At what biaxial strain in the (100) plane does the volume per atom of Fe4Ge7Sn (Amm2) come to 14.80 Å³ (within 0.03 Å³)? To find out, we ran SevenNet-l3i5 calculations in SevenNet 0.13.0. Runs can only be done at the following settings: -2, -1, 0, +1 and +2 %.

At 0 %, the first calculation gives 15.11 Å³. So far the result is too high. The physics helps here: stretching a crystal usually gives it more volume. Following that, we go to −2 %, which gives 14.80 Å³. With that, the result is inside the tolerance and no further runs are needed.